The aim is to determine the pressure for which Zn4SeS3 (P3m1) attains a band gap of 1.720 eV, within a tolerance of 0.010 eV. The calculations are carried out in CP2K with PBE. Relaxation of the crystal structures had been carried out beforehand with PBEsol. Calculations are available only at the following settings: 0, 1.5, 3 and 4.5 GPa.

The first run, at 4.5 GPa, gives 1.853 eV.

At the extreme setting used first, the value was too high. This leaves only the settings on one side to be tried. The run at 1.5 GPa gives 1.717 eV. With this result inside the tolerance, the search is complete after two runs.